Among 15 crystals that contain germanium, the aim is one with a band gap of 2.532 eV, give or take 0.100 eV. The band gap is calculated with r2SCAN+D3(BJ) in VASP for one candidate after another. These values rest on structures that had already been relaxed with a different method, PBE.

Already on hand for all candidates is the mean atomic mass, given below.

```
candidate    structure  mean atomic mass (u)
SiGe5Sb8            Pm                    98
K2Hg3Ge2S8          C2                    72
SiGe2Sn3O12         P2                    40
SiGe2SnO8           P1                    35
KNaGeAs2          Ima2                    57
Si3Ge3N8          Imm2                    30
Si2GeC             R3m                    35
Si3GeO8           P2/m                    24
Zn2AuGe2          Ccc2                    95
GeSnO4              P2                    43
Mg3In3Ge2           Pm                    70
Ge3Sb4          P6_3/m                   101
Si2GeSn3N8          Pm                    43
GeSe2            I-42d                    77
ZnGeAs2            R3m                    72
```

For crystals that contain germanium, earlier calculations suggest that the band gap is mostly smaller when the mean atomic mass is higher. The choice of candidates follows that trend.

The first candidate is Si2GeC, and its band gap comes out as 0.000 eV. To bring the value up, a crystal with a lower mean atomic mass is chosen: Si3GeO8, at 24 u. It gives 4.165 eV. The last two points suggest, along a straight line, a mean atomic mass near 28 u. Among those left, Si3Ge3N8 is closest at 30 u, and its result is 2.567 eV. This crystal fits, and the search ends here.